The task was to determine at which biaxial strain in the (001) plane LaYAl2O6 (Imm2) has a minimum direct gap of 4.750 eV to within 0.005 eV. I answered it with r2SCAN runs in GPAW. The crystal structures were relaxed beforehand with PBE. My runs are restricted to a fixed set of settings, namely 0, +0.5, +1 and +1.5 %.

Starting point: 0 %, result 4.716 eV.

Because the first result was too low at the extreme setting, only one side of the range is left to search. I took +1 % next and obtained 4.785 eV.

From a straight line through the last two runs I expected the target near +0.49 %. The run at +0.5 %, the nearest setting, gave 4.752 eV.

The result lies within the tolerance of the target, so no further runs are needed.